For InP (zinc blende), the thickness of a film with (110) faces is varied until the band gap is within 0.04 eV of 1.06 eV. The runs use PBEsol in CP2K 2026.2. Results can be obtained for 4.2, 8.4, 12.6 and 16.9 Å, and for no setting in between or beyond.

The initial run is at 16.9 Å. It gives 0.92 eV. Starting from an extreme setting gave a value that is too low. That leaves settings on one side only, and the next run, with 8.4 Å, gives 1.25 eV. The next run is placed at 12.6 Å, between 8.4 Å and 16.9 Å, whose results enclose the target. It gives 1.04 eV. This run is within the tolerance. No further settings are tried.